I wanted the share of Pb replaced by Cd at which PbS (rock salt) has a mean nearest-neighbour distance of 2.93 Å, to within 0.01 Å. To find it, I ran r2SCAN in the unnamed plane-wave code. I have 0, 25, 50, 75 and 100 % to choose from when setting up runs, and nothing in between.

The first run, at 50 %, gives 2.86 Å. The value is below the target. To see which direction raises it, I ran 25 % next and got 2.93 Å. That is close enough to 2.93 Å, so I ended the search here.